Task: find which of 12 crystals of space group I-4 had a band gap of 3.365 eV, within 0.100 eV. The band gap was calculated with PBE in VASP, one candidate at a time.

Earlier calculations had given the formation energy for every candidate. These values are listed below.

| candidate | formation energy (eV/atom) |
|---|---|
| Cu4SiGeO8 | -1.131 |
| BeCdSi2P4 | -0.256 |
| LaTaSi2O8 | -2.824 |
| VBi2SbO8 | -1.620 |
| BaSrSnPbO6 | -1.947 |
| AlGaCu2S4 | -0.697 |
| ZrHfSiGeSe8 | -0.632 |
| SnO2 | -1.300 |
| KIn2AgSe4 | -0.606 |
| BaHfSnPbO6 | -2.391 |
| ZrHfSi2O8 | -3.094 |
| CsLiTeO4 | -1.476 |

Earlier results for crystals of space group I-4 showed that those with a higher formation energy mostly had a smaller band gap. This guided the choice of candidates.

Run 1 was on SnO2. The band gap came to 2.167 eV. Below target, so the search went to BaHfSnPbO6, whose formation energy of -2.391 eV/atom is lower. Result: 3.309 eV. That matched the target of 3.365 eV within the tolerance, and the search among crystals stopped here.